Search over share of Si replaced by Au for a target maximum gap near the Fermi level of SiO2 (P4_12_12)

Calculations with PBEsol in the unnamed code were used to find at which share of Si replaced by Au the maximum gap near the Fermi level of SiO2 (P4_12_12) came to 2.795 eV, within 0.070 eV. The calculations could be set up only at the following settings: 0, 6.25, 12.5 and 25 %.

The first calculation was done at 12.5 % and gave 2.603 eV. The result lay below the target, and a second point was needed to find the direction. At 0 % the value was 5.571 eV.

Since the results at 0 % and 12.5 % were on either side of the target, 6.25 % was tried next and gave 2.766 eV. This met the target within the tolerance. In all, three runs were made.